Picking one of the films with (10-10) faces by its density of states near the Fermi level

In this example we search among 12 films with (10-10) faces. The goal is a density of states near the Fermi level of 0.53 states/eV per atom, within 0.04 states/eV per atom. We run r2SCAN calculations in the unnamed plane-wave code, one candidate after another.

The next table shows one known value per candidate. It is the mean nearest-neighbour distance, taken from earlier calculations.

```
candidate	crystal structure	film	mean nearest-neighbour distance (Å)
CoRe2W(10-10)	–	9 Å, W at the surface	2.59
TaNb5N6(10-10)	P-62m	8.9 Å	2.16
ZrTa2C3(10-10)	P-3m1	11.0 Å	2.11
Ru(10-10)	hcp	9.3 Å	2.60
TaMo3N4(10-10)	P-3m1	4.9 Å	2.08
Zr6GeBi2(10-10)	P-62m	19.8 Å	2.86
Cr2CuAg3O4(10-10)	–	10 Å, Cu at the surface	2.01
Ta5Nb10P6N9(10-10)	–	7 Å, P at the surface	2.26
InSn(10-10)	NiAs type	15.9 Å	3.04
WB3(10-10)	R-3m	4.5 Å	1.79
LiC6(10-10)	P6/mmm	11.2 Å	1.51
Y(10-10)	hcp	12.5 Å	3.50
```

We can use earlier results for films with (10-10) faces. In these, a larger mean nearest-neighbour distance usually comes with a higher density of states near the Fermi level. So the mean nearest-neighbour distance helps us choose.

Let us begin with ZrTa2C3(10-10). Its density of states near the Fermi level is 0.26 states/eV per atom. This falls short of the target. Next we look for a larger mean nearest-neighbour distance. We take CoRe2W(10-10), whose mean nearest-neighbour distance is 2.59 Å. It yields 1.12 states/eV per atom. A straight line through the last two results puts the target at a mean nearest-neighbour distance of about 2.26 Å. Of the remaining candidates, Ta5Nb10P6N9(10-10) comes nearest (2.26 Å), and it gives 0.59 states/eV per atom. A linear estimate from the last two results places the target near a mean nearest-neighbour distance of 2.22 Å. The closest remaining candidate is TaNb5N6(10-10), at 2.16 Å, giving 0.54 states/eV per atom. That is a match. The crystal meets the target of 0.53 states/eV per atom, and the search ends after four runs.